Candidates come from a set of 8 crystals that contain niobium, and PET-OMAD-S calculations in UPET 0.3.1 give the formation energy of each in turn until one reaches -1.58 eV/atom, within 0.04 eV/atom.

For each candidate, earlier calculations supply the mean nearest-neighbour distance, shown in the table that follows.

| candidate | mean nearest-neighbour distance (Å) |
|---|---|
| ZrNbN2 (P4/mmm) | 2.23 |
| ScNbSi2Te8 (Cm) | 2.69 |
| MgNb3 (Cu3Au type) | 2.94 |
| Ti3NbSi3Ge (Pm) | 2.58 |
| Ti5Nb (Pmm2) | 2.68 |
| NbW3 (R-3m) | 2.76 |
| TiTaNb2Al8 (Cm) | 2.70 |
| Ti3NbGe2 (I4mm) | 2.62 |

The search draws on earlier results for crystals that contain niobium, which show that a larger mean nearest-neighbour distance mostly comes with a higher formation energy.

First, we calculate MgNb3 and obtain 0.26 eV/atom. This is too high, so the next candidate has a smaller mean nearest-neighbour distance: ZrNbN2, at 2.23 Å. It gives -1.56 eV/atom. This meets the target of -1.58 eV/atom, and the search stops after two runs.